### Which of the hafnium-doped crystals has the desired substitution energy?

To find a substitution energy of 0.29 eV, within 0.03 eV, among 11 hafnium-doped crystals, I ran PET-OMat-S calculations in UPET 0.3.1 for one candidate after another.

The table below gives the distance to the site's neighbours of the candidates, taken from earlier calculations.

| candidate | crystal structure | defect | mean distance to neighbours (Å) |
|---|---|---|---|
| TiSi | Pnma | Hf-doped, cell of 32 atoms | 2.689 |
| ZrV2 | I4_1/amd | Hf-doped, +2.4% biaxial strain in the (001) plane, cell of 24 atoms | 3.061 |
| YCu4Au | F-43m | Hf-doped, cell of 24 atoms | 2.917 |
| TaNO | P2_1/c | Hf-doped, cell of 24 atoms | 2.170 |
| TaNbVN3 | R3 | Hf-doped, cell of 24 atoms | 2.218 |
| Ti4Nb3Al9 | P4/mmm | Hf-doped, cell of 32 atoms | 2.904 |
| ScAlN2 | P-3m1 | Hf-doped, cell of 48 atoms | 2.188 |
| Zr2BC | R-3m | Hf-doped, cell of 28 atoms | 2.386 |
| TiTaC2 | Pmmn | Hf-doped, cell of 32 atoms | 2.248 |
| Sc7AlN8 | Cmmm | Hf-doped, cell of 32 atoms | 2.229 |
| ZrNbO4 | P-4m2 | Hf-doped, cell of 24 atoms | 2.073 |

Earlier results for hafnium-doped crystals show that those with a larger distance to the site's neighbours mostly also have a higher substitution energy, and this is used to guide the choice of candidates.

The first candidate is Hf-doped ZrNbO4, with a calculated substitution energy of -0.25 eV.

Since the result is below the target, I chose a crystal with a larger distance to the site's neighbours, namely Hf-doped TiSi (2.689 Å), which gave 0.06 eV.

The value is too low. Moving to a larger distance to the site's neighbours, the next candidate was Hf-doped YCu4Au, with 2.917 Å, and it gave 0.40 eV.

A linear estimate from the last two points places the target near a distance to the site's neighbours of 2.843 Å. The closest remaining candidate is Hf-doped Ti4Nb3Al9, at 2.904 Å, which yielded 0.28 eV.

This is the crystal in question, and the search ends after four runs.